The task is to find the strain along [0001] under uniaxial stress at which the volume per atom of Ta2Nb2VMoN6 (P-6) reaches 10.792 Å³, within 0.009 Å³. This is determined by calculations with PET-OMAD-S in UPET 0.3.1. Only the settings 0, +1, +2 and +3 % can be run.

Run 1 at +1 % gives 10.845 Å³. So far the value is too high. It is known that stretching a crystal usually gives it more volume. The next setting is therefore 0 %, which gives 10.787 Å³. This meets the target of 10.792 Å³ within the tolerance, and the search stops here. For exactly 10.792 Å³, interpolation between the runs gives a setting of about +0.09 %.